## Finding the biaxial strain in the (100) plane that gives SiGeO4 (Cmmm) a chosen volume per atom

For SiGeO4 (Cmmm), the volume per atom should reach 8.765 Å³, give or take 0.030 Å³. The setting varied is the biaxial strain in the (100) plane, and each run uses PBEsol in VASP. Runs are available only at the following settings: -2, -1, 0, +1 and +2 %.

The search starts at 0 %, which gives 8.623 Å³. At this point the value is too low. We know that stretching a crystal usually gives it more volume. Following that, the next choice is +2 %, and the result is 8.910 Å³. A linear estimate based on the last two runs suggests +1.0 %. Since +1 % is the nearest setting available, that is where the next run goes. It gives 8.765 Å³. That is within the tolerance, so the search ends here.